Looking for the strain along [110] under uniaxial stress that puts the volume per atom of ZrO2 (P4_2/nmc) at 11.460 Å³ to within 0.007 Å³, using PBE calculations in SIESTA. The available settings are limited to -2.25, -1.5, -0.75 and 0 %, and the answer must be sought among these.

First run at -1.5 %: 11.498 Å³. The value so far is too high. Since stretching a crystal usually gives it more volume, the next run uses -2.25 %, which gives 11.455 Å³. That matches 11.460 Å³ within the tolerance. Search finished.